Crystals that contain lithium: matching a target minimum direct gap

The task is to find which of 8 crystals that contain lithium has a minimum direct gap of 1.02 eV, within 0.08 eV. The minimum direct gap is calculated for one candidate at a time, with PBE in SIESTA. The geometries were not relaxed in these runs. They had been relaxed with r2SCAN before. The table below gives the known mean atomic mass of each candidate.

| candidate | mean atomic mass (u) |
|---|---|
| Li2TaNbO6 (P4/m) | 38.37 |
| Li2NbSbO6 (P4/m) | 32.45 |
| Li3TaO4 (Pmn2_1) | 33.22 |
| NaLiSb2Se4 (Pmm2) | 73.67 |
| LiAg7O4 (R-3m) | 68.84 |
| LiNbS3 (R3c) | 39.21 |
| Li5AgTe3 (P-62m) | 58.37 |
| Li2NbVO6 (P4/m) | 25.37 |

Among crystals that contain lithium, a higher mean atomic mass mostly goes with a smaller minimum direct gap. Earlier results show this. The choice of candidate follows from it.

1. The opening candidate is Li5AgTe3, with a result of 0.76 eV.
2. The value falls short. A lower mean atomic mass should help. Li2TaNbO6 has 38.37 u and gives 2.35 eV.
3. The result is too high. Next comes LiNbS3, with a higher mean atomic mass of 39.21 u. Its value is 1.07 eV.

The match is found. The search ends here, after three runs.